Selecting among crystals that contain indium by band gap

We search 15 crystals that contain indium for one with a band gap of 1.81 eV. A deviation of up to 0.07 eV is accepted. Each candidate is calculated in turn with LDA in CP2K 2026.2. All structures had already been relaxed with PBEsol. This is a different method from the one used for the values.

We know the mean atomic mass of each candidate in advance. The table shows these values.

```
candidate	structure	mean atomic mass (u)
In2CdSe4	I-4	94
In2MoB2	Imm2	69
MgGa3InCdO8	R3m	42
GaInP2	R3m	62
Y2Sc2GaInN6	C2	45
In2TeS	Fmmm	97
Sc2InBiN4	P4/mmm	59
ZrInCdNi2	Cmmm	87
InAs	zinc blende	95
InCuO2	R-3m	53
AlIn2As3	Imm2	80
Sc3AlInN5	I4mm	35
Al2In2SbAs5	R3m	78
ScInB2O6	R32	28
ScIn4BAs5N	P3m1	75
```

For crystals that contain indium, earlier results link mean atomic mass and band gap. When the mean atomic mass is higher, the band gap is mostly smaller. This guides the search.

The search begins with In2TeS, which gives 0.00 eV.

The value lies below the target. So the next candidate should have a lower mean atomic mass. We take InCuO2, whose mean atomic mass is 53 u. The result is 0.25 eV.

The result is too low. The search moves to a lower mean atomic mass. The next candidate is ScInB2O6, at 28 u. It yields 3.55 eV.

A straight line through the last two results puts the target at a mean atomic mass of about 41 u. Among the remaining candidates, MgGa3InCdO8 comes nearest, at 42 u. It gives 1.81 eV.

This is within the tolerance of the target. This crystal is the one we were looking for.